This memo reports a search for the biaxial strain in the (0001) plane at which Zr2Ti2CN3 (R-3m) has a density of 6.25 g/cm³, to within 0.01 g/cm³. All runs use r2SCAN in VASP 6.6.1. Only the following settings can be checked: -0.75, 0, +0.75 and +1.5 %.

A first calculation at 0 % returns 6.27 g/cm³.

So far the value is too high, and stretching a crystal usually lowers its density. On that basis +0.75 % is next. Outcome: 6.21 g/cm³.

The search ends without a match. The target of 6.25 g/cm³ lies between the results for 0 % and +0.75 %, two neighbouring settings, but neither is within tolerance. The closest is 0 %, with 6.27 g/cm³. A straight line between the two results reaches the target at about +0.25 %.